The task: find the biaxial strain in the (0001) plane that gives Mg4Zn4Se3S5 (R3m) a volume per atom of 22.33 Å³, within 0.04 Å³. We use PBEsol in SIESTA 5.4.2. The available runs use -3, -2, -1 and 0 %, and nothing lies in between.

At 0 %, the first calculation yields 22.63 Å³. At this point the value is too high. The next run uses -2 %, because stretching a crystal usually gives it more volume, and it gives 22.06 Å³.

A straight line through the last two runs reaches the target at about -1.1 %. The nearest available setting is -1 %, and it gives 22.34 Å³. The search ends here, since the result matches 22.33 Å³ within the tolerance.